## Locating a crystal of specified effective electron mass among crystals of three elements

This entry seeks a crystal with an effective electron mass of 0.517 mₑ, within 0.020 mₑ, among 12 crystals of three elements. Each candidate is calculated in turn with MS2, using GPAW 26.7.0. Before these calculations, the structures were relaxed with r2SCAN. Values of the band gap from earlier calculations are given for each candidate in the table below.

| candidate | band gap (eV) |
|---|---|
| AlAgTe2 (I-42d) | 1.578 |
| RbClO3 (R3m) | 5.757 |
| K5LiSe3 (P-62m) | 1.773 |
| Al8AsP7 (Cm) | 1.871 |
| CaZrO3 (cubic perovskite) | 3.712 |
| AlIn2As3 (Pm) | 0.673 |
| CsAu3Te2 (P-3m1) | 2.110 |
| Ag3SBr (R32) | 0.536 |
| K5CuSe3 (P-62m) | 0.779 |
| HfGeO4 (P-4m2) | 1.424 |
| CaHfO3 (cubic perovskite) | 4.020 |
| SiCO4 (P321) | 6.460 |

Among crystals of three elements, a larger band gap has mostly gone with a larger effective electron mass in earlier results, and the choice is guided by this.

1. The first candidate is RbClO3, with an effective electron mass of 1.163 mₑ.
2. With the result above the target, HfGeO4 follows, having a band gap of 1.424 eV, which is smaller. Its result is 0.258 mₑ.
3. From the last two results, a linear estimate suggests a band gap of about 2.664 eV. The remaining candidate nearest to this is CsAu3Te2 (2.110 eV), giving 0.305 mₑ.
4. The value lies below the target, so CaZrO3, whose band gap of 3.712 eV is larger, is calculated next, giving 0.524 mₑ.

This crystal meets the target within the tolerance and is the one sought, found after four runs.